The strain along [010] under uniaxial stress at which MnI2 (C2/m) reaches a target density

We ask at which strain along [010] under uniaxial stress the density of MnI2 (C2/m) reaches 5.202 g/cm³, within 0.004 g/cm³. We answer this with rev-vdW-DF2 calculations in VASP 6.6.1. Calculations are available only at 0, +1.2, +2.4 and +3.6 %.

We begin with +2.4 %, which gives 5.176 g/cm³. The current result is too low. It is known that stretching a crystal usually lowers its density. This points to +1.2 %, which yields 5.204 g/cm³. This agrees with the target within the tolerance, and the search ends. The exact value 5.202 g/cm³ corresponds to roughly +1.29 %, by interpolation between the runs.